The bulk modulus of LiLuRhSb (F-43m) as a function of share of Li replaced by Na

In this example, runs with PBEsol in the unnamed code are made at different settings of share of Li replaced by Na until the bulk modulus of LiLuRhSb (F-43m) lies within 1 GPa of 96 GPa. Runs can be carried out at 0, 33.3, 66.7 and 100 %, and at no other setting.

The search starts at 33.3 %. The result there is 107 GPa. The value is above the target. Since a single point gives no direction, a second run follows at 100 %. It gives 97 GPa. The result lies within the tolerance of the target value, and the search stops after two runs.